Finding the right volume per atom among crystals of three elements

Among 11 crystals of three elements, is there one whose volume per atom comes to 9.043 Å³, within 0.600 Å³? The volume per atom of each candidate is worked out in turn, using PBEsol in the unnamed plane-wave code.

For every candidate, the mean atomic mass is known in advance:

```
candidate  structure  mean atomic mass (u)
Ir3SiO8         Immm                    61
TaWSi2         P-6m2                   105
NbWO4           Cmmm                    57
MnFeP2        Pmc2_1                    43
RbGaTe2     P6_3/mmc                   103
ZnHgSe2       Pmn2_1                   106
TiMo3N4        Pm-3m                    49
Ti3AlN4         R-3m                    28
Nb4As3P           Cm                    78
LiBiSe3         R-3c                    91
La2InNi2      P4/mbm                   102
```

For crystals of three elements, past results indicate that the mean atomic mass and the volume per atom tend to rise together. A higher mean atomic mass therefore points to a larger volume per atom, which informs the next choice.

For ZnHgSe2, the first crystal calculated, the volume per atom is 25.347 Å³.

The last result is too high. Going to a lower mean atomic mass means MnFeP2, with 43 u, and its result is 11.024 Å³.

Joining the last two results with a straight line gives a mean atomic mass of about 34 u for the target, and among the remaining crystals Ti3AlN4 (28 u) lies nearest. Its result is 9.081 Å³.

This is the crystal being sought, so the search ends here.